Calculations with PBE in VASP are used to find the strain along [001] under uniaxial stress at which Ba2AgSi3 (Fddd) has a density of 4.86 g/cm³, to within 0.01 g/cm³. No settings other than -2.4, -1.2, 0, +1.2 and +2.4 % were considered in the runs.

A first run at 0 % gives 4.83 g/cm³. It is known that stretching a crystal usually lowers its density. As the current value is too low, -1.2 % is run next and gives 4.86 g/cm³. With this, the tolerance is satisfied. In total, two runs were made.